Finding the pressure that gives AlGaO3 (R-3) the band gap we want

We want to find the pressure at which AlGaO3 (R-3) has a band gap of 3.96 eV, give or take 0.03 eV. To get there, we run PBE in Quantum ESPRESSO 7.5. We can only run it at 0, 4, 8 and 12 GPa, so those are the settings to pick from.

The first run, at 12 GPa, gives 4.32 eV.

Here the first run already used the outermost setting and landed too high. With only one side left to try, we take 8 GPa, and the result is 4.15 eV.

If you draw a straight line through the last two points, it reaches the target near 3.5 GPa. So we go to 4 GPa, the closest available, and get 3.96 eV.

That lands inside the tolerance around the target of 3.96 eV, so we stop.